Calculations with PBEsol in VASP were used to determine the biaxial strain in the (001) plane at which the strain normal to the plane of Fe3Ni8Pt (Pmmm) reaches -3.417 %, within 0.400 %. No settings other than -3, -1.5, +1.5 and +3 % were considered in the calculations.

The search is started at -1.5 %, where 1.757 % is obtained. The next run used +1.5 %, which gave -1.794 %. This setting was chosen on the side indicated by physics, since a crystal that is stretched in a plane usually gets thinner across it and the preceding value was too high. A straight line through the last two runs reaches the target at about +2.9 %. The nearest available setting is +3 %, which gives -3.632 %. The deviation from the target is within the tolerance. The search was therefore closed.